Biaxial strain in the (0001) plane needed for a target mean nearest-neighbour distance in TaNb5C6 (R32)

At which biaxial strain in the (0001) plane does TaNb5C6 (R32) have a mean nearest-neighbour distance of 2.103 Å, within 0.002 Å? To be answered by PBEsol calculations in VASP 6.6.1. Runs are available only at -1.5, -1, -0.5 and 0 %.

First run at -1.5 % gives 2.091 Å. Because stretching a crystal usually moves its atoms apart, a value that is too low calls for a step toward -1 %. Run at -1 %: 2.102 Å. That meets the tolerance. No further runs needed.